For Zr2HfTiO8 (P-1), the biaxial strain in the (001) plane is varied until the density is 6.06 g/cm³ within 0.02 g/cm³. Each run is an r2SCAN calculation in VASP. Runs are possible only at -3, -1.5, 0, +1.5 and +3 %.

Run one is at 0 % and gives 6.12 g/cm³. Stretching a crystal usually lowers its density. With the current value too high, that points to +3 %, which gives 5.91 g/cm³.

The last two runs give a linear estimate of about +0.9 %. Nearest available: +1.5 %, with 6.01 g/cm³. Neither 0 % nor +1.5 % is within the tolerance, although 6.06 g/cm³ falls between their results and no available setting lies between them. Best: +1.5 %, 6.01 g/cm³. Interpolating linearly gives about +0.8 %.